### Search among films with (100) faces for a set minimum direct gap

The aim is to find, among 14 films with (100) faces, one with a minimum direct gap of 0.663 eV to within 0.080 eV. Each candidate is calculated in turn with PBEsol in Quantum ESPRESSO 7.5.

Earlier calculations give the mean nearest-neighbour distance of each candidate:

| candidate | crystal structure | film | mean nearest-neighbour distance (Å) |
|---|---|---|---|
| LaInO3(100) | Pnma | 11.9 Å | 2.1728 |
| SrHfO3(100) | I4/mcm | 5.7 Å | 2.0811 |
| ScNbO4(100) | Pmn2_1 | 6.8 Å | 1.8921 |
| ScGaN2(100) | Pmn2_1 | 8.3 Å | 1.9391 |
| Mg2Si2SO5(100) | – | 12 Å, S at the surface | 1.7517 |
| Ga3As2P(100) | Imm2 | 7.9 Å | 2.3701 |
| In5Sb3P2(100) | Imm2 | 6.6 Å | 2.6263 |
| Hf2Ti2SeO7(100) | – | 8 Å, Se at the surface | 1.9460 |
| AlGa3O6(100) | – | 12 Å, Al at the surface | 1.8578 |
| GaInO3(100) | C2/m | 6.4 Å | 1.9139 |
| Sr2TiSnO6(100) | I4/m | 8.4 Å | 2.0358 |
| NaZnSb(100) | P4/nmm | 4.4 Å | 2.7528 |
| Zn3Se2S(100) | Cmc2_1 | 11.7 Å | 2.3435 |
| GaTlSe2(100) | I4/mcm | 11.9 Å | 2.6253 |

Among films with (100) faces, a larger mean nearest-neighbour distance has mostly gone with a smaller minimum direct gap in earlier results, and the search uses this as a guide.

1. We begin with ScNbO4(100), which gives 2.481 eV.
2. Too high. The next choice is In5Sb3P2(100), whose mean nearest-neighbour distance of 2.6263 Å is larger, and its result is 0.447 eV.
3. From the last two results, a linear estimate points to a mean nearest-neighbour distance of roughly 2.5483 Å. Among those left, GaTlSe2(100) is closest with 2.6253 Å. It returns 0.608 eV.

With this, the crystal that was looked for is found.